The question here is at which pressure the density of Ni3PdGe4 (Pm) reaches 8.570 g/cm³, within 0.020 g/cm³. I answer it with calculations using PBE in VASP 6.6.1. Runs are possible only at the following settings: 0, 1.5, 3, 4.5 and 6 GPa.

The run at 3 GPa comes out at 8.394 g/cm³.

So far the result is too low. It is known that pressure raises the density. That points to 4.5 GPa as the next setting, and it gives 8.479 g/cm³.

From the last two runs, a linear estimate gives 6.1 GPa. The closest setting available is 6 GPa, and it gives 8.561 g/cm³.

The target of 8.570 g/cm³ is now met within the tolerance, so the search ends after three runs.